This section determines the biaxial strain in the (001) plane at which the volume per atom of Ni3Si2Ge (Pmm2) equals 12.55 Å³ to within 0.04 Å³, using PBE calculations in VASP. The set of settings at which runs are possible is limited to -1, 0, +1 and +2 %.

The first run, at 0 %, gives 12.30 Å³. The current value is too low. It is known that stretching a crystal usually gives it more volume. The search therefore moves to +1 %, which yields 12.48 Å³. The value moved towards the target but not far enough. Continuing in the same direction, the run at +2 % gives 12.67 Å³. The search ends without a suitable setting. Although 12.55 Å³ lies between the results for the adjacent settings +1 % and +2 %, both fall outside the tolerance. The nearer result is that for +1 %, 12.48 Å³, and a straight line between the two reaches the target at about +1.4 %.